**Finding the pressure that gives Si5Ge2Sn (P3m1) its target mean nearest-neighbour distance**

We want the pressure at which the mean nearest-neighbour distance of Si5Ge2Sn (P3m1) comes to 2.373 Å, give or take 0.002 Å. Calculations with PBEsol in GPAW should tell us. The settings available for runs are 0, 2, 4 and 6 GPa, and only those.

We start at 0 GPa and get 2.407 Å. So far the result is too high. We know that pressure usually brings the atoms closer together, so that points to 2 GPa as the next setting. It gives 2.388 Å. From the last two runs, a linear estimate lands at about 3.6 GPa. The closest setting we can use is 4 GPa. Result: 2.372 Å. That is inside the tolerance, so the search stops here after three runs.